Suppose we need MgAu (CsCl type) with a mean nearest-neighbour distance of 2.709 Å, within 0.005 Å. Which pressure achieves this? Calculations with r2SCAN+D3(BJ) in GPAW 26.7.0 will tell. Calculations are available only at the following settings: 0, 5, 10 and 15 GPa.

A first calculation at 10 GPa returns 2.738 Å.

Recall that pressure usually brings the atoms closer together. The value so far being too high, the next run takes 15 GPa, and the result is 2.709 Å. Since this result is within the tolerance of the target, no further run is needed.